Which of the crystals that contain selenium reaches the wanted minimum direct gap

Among 13 crystals that contain selenium, one with a minimum direct gap of 0.5 eV (tolerance 0.1 eV) is wanted. Candidates are calculated singly with SCAN in GPAW 26.7.0. The crystal structures were relaxed beforehand with PBE.

The mean atomic mass is available for each candidate beforehand:

<table>
<tr><th>candidate</th><th>structure</th><th>mean atomic mass (u)</th></tr>
<tr><td>Mn2TeSe</td><td>P-6m2</td><td>79.11</td></tr>
<tr><td>Be3HgSeS3</td><td>P3m1</td><td>50.35</td></tr>
<tr><td>MgCdSeS</td><td>P3m1</td><td>61.94</td></tr>
<tr><td>GaCuSe2</td><td>I-42d</td><td>72.80</td></tr>
<tr><td>ZnCdSeS</td><td>P3m1</td><td>72.21</td></tr>
<tr><td>Cd2TeSe</td><td>P3m1</td><td>107.85</td></tr>
<tr><td>Zn3HgSeS3</td><td>P3m1</td><td>71.49</td></tr>
<tr><td>LiPSe2</td><td>Cc</td><td>48.96</td></tr>
<tr><td>HgPbSeS</td><td>R3m</td><td>129.71</td></tr>
<tr><td>MgZn3Se2S2</td><td>P3m1</td><td>55.31</td></tr>
<tr><td>Cd3PbTe2Se2</td><td>Pm</td><td>119.70</td></tr>
<tr><td>Zn2SeS</td><td>P3m1</td><td>60.45</td></tr>
<tr><td>MgHgSe2</td><td>P6_3mc</td><td>95.71</td></tr>
</table>

In earlier results for crystals that contain selenium, the minimum direct gap is mostly smaller where the mean atomic mass is higher. The search relies on this within these crystals. Starting with Be3HgSeS3, we obtain a minimum direct gap of 1.5 eV. Since the value is too high, we choose MgHgSe2, whose mean atomic mass is higher at 95.71 u. The result is 0.5 eV. With this result, the sought crystal is found and the search is complete.